Density among crystals of three elements

The question considered here is which of 10 crystals of three elements has a density of 5.7 g/cm³, within 0.1 g/cm³. The density is calculated for one candidate at a time with PET-MAD-S 1.6 in UPET 0.3.1. Known in advance for all candidates is the mean atomic mass, as listed here:

```
candidate	structure	mean atomic mass (u)
SrWO4	I4_1/amd	55.91
Ga2PN	Cm	46.11
Na6CS	P-6m2	22.75
In2PN	P-4m2	68.66
Al2GaN3	P6_3mc	27.62
Hg4Te3S	P-4m2	152.15
Li2HfF6	P-31m	34.04
Ca3WO6	Fm-3m	40.01
Li2Al3Ag3	Pmmn	52.30
HfGaNi	P-62m	102.30
```

Within crystals of three elements, earlier calculations show that a higher density mostly accompanies a higher mean atomic mass. Candidates are chosen with this in mind.

1. Ca3WO6 is calculated first and gives 4.9 g/cm³.
2. The value lies below the target. The search therefore turns to Li2Al3Ag3, whose mean atomic mass of 52.30 u is higher, and obtains 5.4 g/cm³.
3. The last two results, joined by a straight line, suggest a mean atomic mass of about 59.67 u. Among the candidates not yet calculated, SrWO4 (55.91 u) is closest. It gives 5.5 g/cm³.
4. Being too low, this result points to a crystal with a higher mean atomic mass. The choice falls on In2PN (68.66 u), which yields 5.7 g/cm³.

Since this result is within the tolerance, the crystal in question is the one looked for.